### Finding the biaxial strain in the (0001) plane at which Zn2HgS3 (P3m1) reaches a target in-plane stress

Target: an in-plane stress of -1.22 GPa for Zn2HgS3 (P3m1), within 0.10 GPa. Setting to vary: biaxial strain in the (0001) plane. Each value is calculated with r2SCAN in VASP. Runs are possible only at -1, -0.5, +0.5 and +1 %.

The search begins at +0.5 %, where the value is 0.61 GPa.

So far the value is too high. Physics helps here: more stretching needs more tensile stress. The next run therefore uses -1 % and gives -1.17 GPa.

Close enough. The search stops after two runs.